### Setting the volume per atom of ZrTi2Pb3O9 (P4/mmm) by adjusting the pressure

At which pressure does the volume per atom of ZrTi2Pb3O9 (P4/mmm) reach 12.62 Å³, within 0.02 Å³? Calculations with r2SCAN in VASP answer this. The available settings are 0, 1.5, 3 and 6 GPa, and no other values can be run.

The search begins with a run at 0 GPa, which gives 13.00 Å³. It is known that pressure lowers the volume per atom. Since the value so far is too high, this points the search toward 1.5 GPa, and that setting gives 12.90 Å³. From a straight line through the two latest points, the target should be near 5.7 GPa. At 6 GPa, the nearest possible setting, we get 12.61 Å³. This meets the target of 12.62 Å³ within the tolerance, and the search ends.